Target: a pressure of -2.72 GPa for SrTiO3 (cubic perovskite), within 0.20 GPa. To get there, the biaxial strain in the plane normal to [001] is changed and each run is calculated in the unnamed code with PBE. Runs can be done only at +0.6, +1.2, +1.8, +2.4 and +3 %.

First run at +2.4 %: -4.95 GPa. So far the value is too low. Known from physics: stretching a crystal lowers the pressure in it. Next run uses +1.8 % and gives -3.83 GPa. The last two runs, joined by a straight line, put the target near +1.21 %. Next is +1.2 %, the nearest available, with -2.63 GPa. This meets the target of -2.72 GPa. Search ends.